SevenNet-0 calculations in SevenNet, one candidate at a time, are used to find which of 13 crystals of space group P2_1/c has a formation energy of −0.4997 eV/atom to within 0.1000 eV/atom. From earlier calculations, the volume per atom of each candidate is known:

```
candidate  volume per atom (Å³)
ScAl2InO6                  11.2
CaMgTe4                    32.8
BiSbO4                     15.3
Zn2SiSnO6                   9.9
TaInSe2S2                  22.4
BiAsO4                     14.0
ZrSnO4                     13.0
La2MgTiO6                  12.5
CsBSe3                     31.2
Li3CuF6                    10.0
CdGeN2                     14.5
ZrO2                       12.2
Al9Ru2                     16.4
```

In earlier results for crystals of space group P2_1/c, volume per atom and formation energy mostly rise together: a larger volume per atom goes with a higher formation energy. The next candidate is chosen on that basis.

1. The first candidate is ScAl2InO6. Its formation energy comes out as −2.6437 eV/atom.
2. Too low, so a crystal with a larger volume per atom is next: TaInSe2S2 (volume per atom 22.4 Å³). It gives −0.5218 eV/atom.

This crystal meets the target within the tolerance. The search stops here.